Among 12 crystals that contain silicon, the task is to find one with a minimum direct gap of 4.731 eV, within 0.100 eV. Candidates were run with PBE in CP2K 2026.2, one by one.

The table lists the formation energy of the candidates, as obtained in earlier calculations.

| candidate | structure | formation energy (eV/atom) |
|---|---|---|
| Y3Si6N11 | P4bm | -1.363 |
| SiGeO4 | Ima2 | -2.034 |
| Si2GeSnO8 | Pmmm | -1.816 |
| Si5Ge2 | R3m | 0.018 |
| HfSi2GeO8 | Imm2 | -2.428 |
| Si4Ge | C2/m | 0.017 |
| TiCd2SiO6 | P4/mmm | -1.944 |
| Zr2SiGeO8 | I-4m2 | -2.830 |
| Si7Ge3 | Imm2 | 0.028 |
| TiSi2SnO8 | I-4m2 | -2.322 |
| Si5GeC6 | P31m | -0.153 |
| Lu2SiGeO7 | Pm | -2.804 |

The choice is guided by earlier results for crystals that contain silicon. In these, crystals with a higher formation energy mostly have a smaller minimum direct gap.

A first calculation for Si5GeC6 yields a minimum direct gap of 2.582 eV. The result lies below the target. We therefore moved to a lower formation energy and tried Si2GeSnO8 (-1.816 eV/atom), which gives 1.584 eV. Contrary to the rule of thumb, Si2GeSnO8 took the value further from the target. The formation energy is evidently not the only factor, so the search carries on. Since the value is too low, the next candidate should have a lower formation energy. That is Zr2SiGeO8, at -2.830 eV/atom, and it yields 4.746 eV. That matches the target of 4.731 eV, and the search ends with this crystal.